### Effect of biaxial strain in the (0001) plane on the band gap of LaCuO2 (R-3m)

At what biaxial strain in the (0001) plane does the band gap of LaCuO2 (R-3m) come to 3.93 eV, within 0.01 eV? Calculations with HSE06 in the unnamed plane-wave code answer this. Results are available solely for -2.4, -1.2, 0, +1.2 and +2.4 %.

The first run, at 0 %, gives 3.87 eV.

As the value is too low and the trend unknown, a second run at -1.2 % yields 3.93 eV. This is within the tolerance of the target, and the search ends.